The question here is at which strain along [1-100] under uniaxial stress the mean nearest-neighbour distance of Al2GaAs3 (P3m1) reaches 2.453 Å, within 0.001 Å. I answered it with MS2 calculations in GPAW 26.7.0. I could run the calculations only at the following settings: -1.6, -0.8, 0, +0.8 and +1.6 %.

At 0 %, the first calculation yielded 2.460 Å. It is known that stretching a crystal usually moves its atoms apart. Because the current value was too high, this pointed to -0.8 % as the next setting, and the run there gave 2.453 Å. This is within the tolerance, so the search ended there after two runs.